Calculations with PET-MAD-S 1.6 in UPET were used to find the biaxial strain in the (10-10) plane that brought the density of Ti5Al2C3 (R-3m) to 4.20 g/cm³, within 0.01 g/cm³. Only the settings -1, -0.5, 0, +0.5 and +1 % were available for runs.

The series began at +1 %, with a result of 4.08 g/cm³. Since the value was too low and stretching a crystal usually lowers its density, the setting was moved to +0.5 %. That run gave 4.11 g/cm³. Fitting a straight line to the last two runs gave about −1.00 %. The closest setting on hand, −1 %, was run next and gave 4.20 g/cm³. That met the target within the tolerance. The search was closed after three runs.